Searching crystals that contain indium for a target volume per atom

Which of 10 crystals that contain indium has a volume per atom of 24.49 Å³, within 0.70 Å³? The volume per atom is calculated with SevenNet-0 in SevenNet, one candidate at a time.

The mean atomic mass, already known, is listed for each candidate:

<table>
<tr><th>candidate</th><th>structure</th><th>mean atomic mass (u)</th></tr>
<tr><td>LuInO3</td><td>R-3</td><td>67.56</td></tr>
<tr><td>Li3In2</td><td>R-3m</td><td>50.09</td></tr>
<tr><td>Ga3In5O12</td><td>P1</td><td>48.76</td></tr>
<tr><td>LaIn</td><td>CsCl type</td><td>126.86</td></tr>
<tr><td>K2InAuI6</td><td>P4/mmm</td><td>115.14</td></tr>
<tr><td>In2Ag2Se3S</td><td>C2</td><td>89.29</td></tr>
<tr><td>Y2Sc2AlInN6</td><td>C2</td><td>41.13</td></tr>
<tr><td>GaInSe3</td><td>P6_3/mmc</td><td>84.29</td></tr>
<tr><td>Sr3CaIn2Pd4</td><td>P1</td><td>95.83</td></tr>
<tr><td>AlIn2P3</td><td>P3m1</td><td>58.26</td></tr>
</table>

Guide: for crystals that contain indium, earlier results show a larger volume per atom mostly where the mean atomic mass is higher.

First: Li3In2, giving 19.14 Å³. Below the target, so a higher mean atomic mass is needed: AlIn2P3, at 58.26 u, gives 24.44 Å³. The answer is AlIn2P3, at 24.44 Å³, found in two runs.